Using Quantum ESPRESSO with PBEsol, we locate the biaxial strain in the (001) plane at which ZrTiO4 (Cm) reaches a band gap of 2.612 eV to within 0.020 eV. The available settings are limited to 0, +1, +2 and +3 %.

The search begins at +2 %, which gives 2.307 eV. The result lies below the target, so we probe +3 % to see which way the value moves. This run gives 2.162 eV. From a straight line through the two most recent runs, the target lies at roughly -0.1 %. At 0 %, the closest available setting, we find 2.623 eV. The result meets the target of 2.612 eV within the tolerance, so the search stops after three runs.